Locating a crystal with a given ionisation energy among films that contain tellurium

We search 12 films that contain tellurium for an ionisation energy of 5.233 eV, with a tolerance of 0.050 eV, calculating one candidate at a time with r2SCAN in VASP. Before these calculations, all structures were relaxed using PBE.

The following table gives the band gap for each candidate, as found in earlier calculations.

| candidate | crystal structure | film | band gap (eV) |
|---|---|---|---|
| Cd5Te3S2(110) | – | 12 Å, S at the surface | 1.2 |
| TlAgTe(010) | Pnma | 9.9 Å | 1.5 |
| Mg5Te2S3(100) | I-4m2 | 8.6 Å | 2.7 |
| TeO2(010) | P2_12_12_1 | 10.2 Å | 3.3 |
| Cd2TeSe(11-20) | P3m1 | 6.8 Å | 2.0 |
| HfGeTe4(110) | Cmc2_1 | 3.8 Å | 1.5 |
| BaTe(110) | rock salt | 22.6 Å | 1.6 |
| GaInTe2(11-20) | R-3m | 8.6 Å | 0.3 |
| Si7Te2S12(110) | – | 14 Å, Te at the surface | 1.9 |
| SrCdGeTe4(100) | – | 13 Å, Te at the surface | 0.8 |
| Sr3Cd3Ge3Te8Se4(100) | – | 13 Å, Se at the surface | 1.0 |
| Ge3TeSeS(010) | Cm | 8.0 Å | 0.9 |

Earlier results for films that contain tellurium show that those with a larger band gap mostly have a higher ionisation energy, and we use this to guide the choice. The first candidate is Sr3Cd3Ge3Te8Se4(100), whose ionisation energy comes out at 5.641 eV. This is too high, so the next candidate should have a smaller band gap: GaInTe2(11-20), with 0.3 eV. It gives 5.209 eV. This crystal meets the requirement, so no further candidates need to be checked.